### A crystal with the wanted maximum zone-centre phonon frequency without LO shift among crystals of four elements

Goal: find which of 9 crystals of four elements has a maximum zone-centre phonon frequency without LO shift of 274.6 cm⁻¹, within 20.0 cm⁻¹. We calculate the maximum zone-centre phonon frequency without LO shift one candidate at a time with SevenNet-0 in SevenNet.

The table lists the mean nearest-neighbour distance of every candidate, taken from earlier calculations.

| candidate | structure | mean nearest-neighbour distance (Å) |
|---|---|---|
| Ba2SrTi3O9 | Amm2 | 2.06 |
| FeNi3Pd3Pt | P-4m2 | 2.64 |
| ScAlIn2O4 | P-3m1 | 2.12 |
| YSc2In2N5 | Cm | 2.29 |
| AlGa2InSb4 | Cm | 2.72 |
| SrZnSi2O6 | C2/c | 1.76 |
| Li2Be2GeS | P4mm | 2.36 |
| Al4B4P7N | Cm | 2.01 |
| Li3LaBiP | P3m1 | 2.71 |

Within crystals of four elements, earlier results show that a larger mean nearest-neighbour distance mostly means a lower maximum zone-centre phonon frequency without LO shift. The search relies on this rule for these crystals only. Ba2SrTi3O9 goes first, with a maximum zone-centre phonon frequency without LO shift of 761.2 cm⁻¹. Too high. We pick Li3LaBiP with a larger mean nearest-neighbour distance of 2.71 Å and obtain 352.1 cm⁻¹. That is too high, so we move to a crystal with a larger mean nearest-neighbour distance: AlGa2InSb4, at 2.72 Å. It gives 285.3 cm⁻¹. The calculation for AlGa2InSb4 returns 285.3 cm⁻¹, which meets the target after three runs.